Using r2SCAN in the unnamed plane-wave code, we look for the share of Sc replaced by Ga at which the lattice parameter c of Sc2O3 (R-3c) equals 13.42 Å to within 0.04 Å. Only the settings 0, 37.5, 50, 75 and 100 % can be computed, and the search is restricted to these values.

The search begins at 75 %, with a result of 13.66 Å. The result lies above the target, but a single run says nothing about the direction. A second run at 37.5 % gives 13.90 Å. That step moved away from the target. The next run is at 100 %, on the other side, and gives 13.44 Å. At 100 % we obtain 13.44 Å, close enough to 13.42 Å. That ends the search after three runs.